Calculations with PBE in CP2K, made one candidate at a time, are used to find which of 10 crystals that contain antimony reaches a maximum zone-centre phonon frequency without LO shift of 326.72 cm⁻¹, within 20.00 cm⁻¹.

For each candidate, the mean nearest-neighbour distance has already been calculated. Those values are as follows.

| candidate | mean nearest-neighbour distance (Å) |
|---|---|
| GeSb2Se4 (I-4m2) | 2.846 |
| Al2SbAs (Pmn2_1) | 2.536 |
| Al2Ga2Sb3As (P-4m2) | 2.637 |
| CoSb2 (Pa-3) | 2.606 |
| Al2In3Sb4N (R3m) | 2.606 |
| PdSb2 (Pa-3) | 2.740 |
| GaInSbN (P222_1) | 2.310 |
| TaSbO4 (Cmmm) | 2.038 |
| AlBSbAs (R3m) | 2.253 |
| Al2SbAs (R3m) | 2.542 |

Previous results for crystals that contain antimony suggest a useful rule: where the mean nearest-neighbour distance is larger, the maximum zone-centre phonon frequency without LO shift is mostly lower. The search makes use of this. First up is GeSb2Se4: its maximum zone-centre phonon frequency without LO shift comes out at 128.89 cm⁻¹. That is too low, so the next candidate should have a smaller mean nearest-neighbour distance: CoSb2, with 2.606 Å. It gives 199.45 cm⁻¹. Joining the last two results with a straight line gives a mean nearest-neighbour distance of about 2.173 Å for the target, and among the remaining crystals AlBSbAs (2.253 Å) lies nearest. Its result is 585.93 cm⁻¹. A straight line through the last two points suggests a mean nearest-neighbour distance near 2.490 Å. Of those left, Al2SbAs (Pmn2_1) (2.536 Å) comes closest, and yields 353.40 cm⁻¹. A straight line through the last two results puts the target at a mean nearest-neighbour distance of about 2.568 Å. The nearest of the remaining candidates is Al2SbAs (R3m), at 2.542 Å, and it gives 344.93 cm⁻¹. This is the crystal being sought, so the search ends here.